The task is to pick, from 13 crystals of space group R3, a crystal whose formation energy is −2.9536 eV/atom, within 0.1000 eV/atom. The formation energy is computed with r2SCAN in VASP 6.6.1, one candidate after another.

Earlier calculations give the mean nearest-neighbour distance for every candidate, listed below.

```
candidate	mean nearest-neighbour distance (Å)
K6NbSbSe8	2.772
LiTiSnBiO6	2.018
Cr3MoSi4	2.325
Li4Ta3NbO12	1.934
Co3PtSi4	2.340
Zn3Al2S6	2.262
MgCdGeSnO6	1.969
MgCdWGeO6	1.948
TaV2MoO6	2.014
NaNb2AgO6	1.995
ScAl2InO6	1.922
ZrSi5Ge2C4	2.004
Sc2AlGaO6	1.957
```

Earlier results show that, for crystals of space group R3, those with a larger mean nearest-neighbour distance mostly have a higher formation energy. The choice of candidates follows this. Starting with Cr3MoSi4, the calculated formation energy is −0.1282 eV/atom. Since the result is too high, I moved to a crystal with a smaller mean nearest-neighbour distance, namely ScAl2InO6 (1.922 Å), which gives −3.0672 eV/atom. Drawing a straight line through the last two points, the target corresponds to a mean nearest-neighbour distance near 1.938 Å. The nearest remaining crystal is Li4Ta3NbO12 (1.934 Å), which gives −2.9530 eV/atom. That is within tolerance, so this crystal is the answer to the search.